For CoPdO2 (R-3m), the thickness of a film with (11-20) faces is sought at which the net spin moment per atom comes to 0.183 μB, within 0.009 μB. Each run is a calculation with PBEsol in SIESTA. The set of settings at which calculations were possible is limited to 4.2, 5.6, 7 and 8.4 Å.

The starting point is 8.4 Å, for which the calculation returns 0.133 μB. A value that is too low at an extreme setting leaves only one direction open. Accordingly, 5.6 Å was examined next, and it gave 0.222 μB. The target therefore lies between the results at 5.6 Å and 8.4 Å, and the next calculation is placed at 7 Å, between the two. It gives 0.182 μB. With this result inside the tolerance, the search is complete after three runs.